## Finding the biaxial strain in the (001) plane at which Sr2TiSnO6 (I4/m) attains a chosen minimum direct gap

At what biaxial strain in the (001) plane does Sr2TiSnO6 (I4/m) reach a minimum direct gap of 2.730 eV, within 0.006 eV? I addressed this with a series of PBEsol calculations in CP2K. Calculations can be carried out only at the following settings: -0.5, 0, +0.5 and +1 %.

The first run, at 0 %, gave 2.769 eV. With the result above the target and no direction yet known, I tried +0.5 % next, which gave 2.727 eV. The result agrees with the target within the tolerance, and the search was complete after two runs. Between the computed settings, 2.730 eV would be reached exactly at approximately +0.464 %.